The question here is which of 11 crystals that contain tin has a longitudinal speed of sound of 7.024 km/s, within 0.200 km/s. The longitudinal speed of sound is calculated with MACE-MPA-0 in MACE 0.3.16, one candidate at a time.

We begin from the mean nearest-neighbour distance of each candidate, known from earlier calculations and shown in the table below.

| candidate | structure | mean nearest-neighbour distance (Å) |
|---|---|---|
| BaSn2PbO6 | Pmm2 | 2.20 |
| Sr2SnPbO6 | Fm-3m | 2.25 |
| Si2GeSn3O12 | P1 | 1.75 |
| Hf4Cd3SnO12 | Im-3 | 2.16 |
| AuPtSn6Bi2 | C2 | 2.86 |
| SnPb4Te3S2 | R-3m | 3.13 |
| Hf4SnO10 | C2/m | 2.19 |
| Ti5GeSnC5 | Cm | 2.11 |
| Si3GeSn | R3m | 2.43 |
| Sr6SnPbO2 | Fm-3m | 2.80 |
| Si2GeSnO8 | Cmm2 | 1.82 |

Earlier results for crystals that contain tin show that those with a larger mean nearest-neighbour distance mostly have a lower longitudinal speed of sound. This guides the choice of the next candidate.

The search opens with Si3GeSn, whose longitudinal speed of sound is 5.518 km/s.

The result is too low. Following the rule of thumb, we pick Ti5GeSnC5, which has a smaller mean nearest-neighbour distance of 2.11 Å, and obtain 7.126 km/s.

This crystal is the one we were looking for, found after two runs.